### Screening crystals of space group R-3 by maximum zone-centre phonon frequency without LO shift

We calculate the maximum zone-centre phonon frequency without LO shift of 10 crystals of space group R-3 one by one with SevenNet-0 in SevenNet 0.13.0 until one reaches 503.2 cm⁻¹ within 20.0 cm⁻¹.

The following table shows the mean nearest-neighbour distance of each candidate, taken from earlier calculations.

```
candidate  mean nearest-neighbour distance (Å)
AlInSe3                                 2.5794
BePdF6                                  1.7762
Li2IrOsO6                               1.9465
Ta6Nb                                   2.8673
Ir3RuO8                                 2.0131
La2HfPbO6                               2.2020
Sr2ScBiO6                               2.1989
ZrNiO3                                  2.0626
AlGaO3                                  1.8992
SnPb6Te7                                3.2527
```

For crystals of space group R-3, earlier results link a larger mean nearest-neighbour distance to a mostly lower maximum zone-centre phonon frequency without LO shift, and the search relies on this link.

We calculate Li2IrOsO6 first and obtain 668.5 cm⁻¹. This is too high, so we turn to a crystal with a larger mean nearest-neighbour distance: Sr2ScBiO6, with 2.1989 Å, which gives 651.4 cm⁻¹. To bring the result down, we take a crystal with a larger mean nearest-neighbour distance, namely AlInSe3 at 2.5794 Å. Its result is 274.4 cm⁻¹. A straight line through the last two results crosses the target at a mean nearest-neighbour distance near 2.3485 Å. We therefore calculate La2HfPbO6, whose mean nearest-neighbour distance of 2.2020 Å is closest, and get 621.3 cm⁻¹. After four runs, the search ends without a match. The results so far and the rule that guides the search place the wanted crystal at a mean nearest-neighbour distance between 2.2020 Å and 2.5794 Å, yet none of the untried candidates falls in this range. The closest result is that of La2HfPbO6, at 621.3 cm⁻¹.